Using LDA in ABINIT, we calculate the band gap of 10 crystals of four elements one by one until one reaches 4.27 eV, within 0.10 eV. The crystal structures were relaxed beforehand with PBEsol, a different method from the one used for the values here. For all candidates the mean atomic mass is known beforehand. The table below gives it.

```
candidate	structure	mean atomic mass (u)
BaZrB2O6	R-3	34.62
BaTi2SnO6	P4/mmm	44.78
Sr2ZrTiO6	P4mm	41.03
Hf4TaC2N3	R-3m	96.10
HfTiPb2O6	Fm-3m	73.68
K2TaPO6	Fm-3m	38.61
Hf2MoC2N	I4mm	81.83
BaMnPF	P4/nmm	60.56
Al2GaSb2As	P3m1	73.69
Sr2ZrHfO6	Fm-3m	54.09
```

Within crystals of four elements, the band gap has mostly been smaller where the mean atomic mass is higher, according to earlier results. This rule, limited to crystals of four elements, steers the choice of candidates.

The search starts with K2TaPO6, which gives 2.84 eV.

That is too low, so the next candidate has a lower mean atomic mass: BaZrB2O6, with 34.62 u. It gives 4.29 eV.

With this result the search is complete, and this is the crystal that was looked for.